A search among crystals of four elements for a chosen effective hole mass

Goal: an effective hole mass of 0.27 mₑ, to within 0.06 mₑ. The candidates are 8 crystals of four elements. vdW-DF3-opt1 calculations in Quantum ESPRESSO are run for one at a time. Earlier calculations give the minimum direct gap of each candidate. The table lists them.

```
candidate,minimum direct gap (eV)
AlGaIn2O6 (P-6m2),2.1
Li2AgPSe4 (I-42m),1.5
Ba3ZrSn2O9 (P-3m1),2.8
SrPtTeO6 (P312),2.3
Ba3HfSn2O9 (P-3m1),2.7
Be2SiSnP4 (I-4),1.2
AlB2SbP2 (P3m1),0.6
MgAg2GeSe4 (I-4),0.4
```

For crystals of four elements, earlier results help. When the minimum direct gap is larger, the effective hole mass is mostly larger as well. The choice follows this trend. The first candidate is MgAg2GeSe4. Its effective hole mass comes out at 0.19 mₑ. That is too low. So a crystal with a larger minimum direct gap comes next: AlB2SbP2, whose minimum direct gap is 0.6 eV. It gives 0.29 mₑ. With 0.29 mₑ, AlB2SbP2 meets the target. In total, two runs were made.